This search covers 14 crystals of space group P3m1 that contain sulfur. It looks for a density of 9.2 g/cm³, within 0.2 g/cm³. Each run is a PET-OMAD-S+D3(BJ) calculation in UPET for a single candidate. The candidates and their known mean atomic masses are as follows.

```
candidate    mean atomic mass (u)
W2SeS3                      90.47
Mg3Te2S                     60.03
Mo2TeSe2S                   84.92
W2Mo2Se5S3                  87.55
Zn6TeSe3S2                  68.41
W4TeS7                      90.62
K2Al2Se3S                   50.14
ZnCd2HgS4                   77.38
WMo3Se2S6                   68.50
WSeS                        98.29
LaAgSO                      73.71
Cd6TeSe3S2                  91.92
WMoSe3S                     91.46
W2Mo2TeSe6S                 99.42
```

Earlier results for crystals of space group P3m1 that contain sulfur show a trend. Those with a higher mean atomic mass mostly have a higher density. This guides the choice of candidates.

First, Mo2TeSe2S is tried. Its density is 7.4 g/cm³. Too low. The next pick is WSeS, whose mean atomic mass is higher, at 98.29 u. It gives 9.2 g/cm³. This crystal is the one sought. The search ends after two runs.